Search over share of Mn replaced by Ti for a wanted mean nearest-neighbour distance of Ca2Mn3O8 (C2/m)

For Ca2Mn3O8 (C2/m), the share of Mn replaced by Ti was sought at which the mean nearest-neighbour distance equals 1.991 Å, within 0.001 Å. The answer was obtained from PET-OMat-S+D3(BJ) calculations in UPET 0.3.1. The answer has to be looked for among 0, 33.3, 66.7 and 100 %, since runs are possible at these settings only.

At 66.7 %, the first run gave 1.974 Å.

Too low a value was obtained, and one run does not show which way to go. A second run at 100 % gave 1.991 Å. With this result the target of 1.991 Å is reached within the tolerance, and the search was ended after two runs.